Using SevenNet-0 in SevenNet 0.13.0, I look for the share of S replaced by Se at which the Debye temperature of LiGaS2 (I-42d) equals 240.3 K, within 3.0 K. I can only run the calculations at 25, 50, 75 and 100 %, so the answer must be picked from these settings.

At 50 %, the first result is 260.9 K. Too high, but from one point I do not know which way to move. A second run at 75 % gives 239.7 K. That is close enough to 240.3 K, and the search ends.